Pressure and the lattice parameter c of MoSnO4F2 (Pmmm)

Calculations with PET-MAD-S 1.6 in UPET 0.3.1 were run to find the pressure that brings the lattice parameter c of MoSnO4F2 (Pmmm) to 7.7046 Å, within 0.0050 Å. Runs are restricted to 0, 2, 4 and 6 GPa, and no intermediate settings can be computed.

Starting at 0 GPa, the calculation yields 7.7701 Å. Because pressure usually shortens the lattice parameters, a value that is too high calls for a move toward 4 GPa. The run there gives 7.7072 Å. Since the result falls within the tolerance of the target, the search ends.